Which thickness of a film with (10-10) faces gives ZnSe (wurtzite) the minimum direct gap I wanted

I wanted to find the thickness of a film with (10-10) faces at which ZnSe (wurtzite) has a minimum direct gap of 2.4 eV, give or take 0.1 eV, and used PBEsol in GPAW to get there. The crystal structures come from a prior PBE relaxation. The only settings I can do runs at are 3.5, 7, 10.5 and 14 Å.

My first run was at 10.5 Å, which gives 1.6 eV. This is below the target, but one run isn't enough to know where to go, so the second run was at 14 Å, giving 1.5 eV. The change moved away from the target, so the next run was at 3.5 Å, in the other direction, which gives 2.4 eV. That meets the target within the tolerance, after three runs.